# Selecting from crystals of three elements a crystal with a wanted elastic constant C12

Problem: 10 crystals of three elements are candidates for an elastic constant C12 of 99 GPa, within 7 GPa. We calculate them one by one with PET-OMat-S in UPET 0.3.1.

From earlier calculations, the candidates have the following values of volume per atom.

| candidate | volume per atom (Å³) |
|---|---|
| YSc3N (Pm-3m) | 20.133 |
| In2Cu2Au (P3m1) | 18.550 |
| ZrMoN2 (R-3m) | 11.021 |
| Sn3SeS2 (P-3m1) | 25.903 |
| TiWGe (P-62m) | 15.924 |
| Fe2Co3Pt (P-3m1) | 12.145 |
| CoNiGe4 (R-3m) | 15.266 |
| CoSnN2 (P3m1) | 13.090 |
| Ti2Ni3S2 (R-3m) | 13.548 |
| HfSi5N8 (I-4) | 10.680 |

Earlier results for crystals of three elements show volume per atom and elastic constant C12 mostly moving in opposite directions: a larger volume per atom, a lower elastic constant C12. The next candidate is chosen accordingly.

The first candidate is Fe2Co3Pt, with an elastic constant C12 of 139 GPa.

Too high, so the next pick has a larger volume per atom: CoNiGe4, 15.266 Å³, giving 102 GPa.

The search ends here: this crystal is the one sought, after two runs.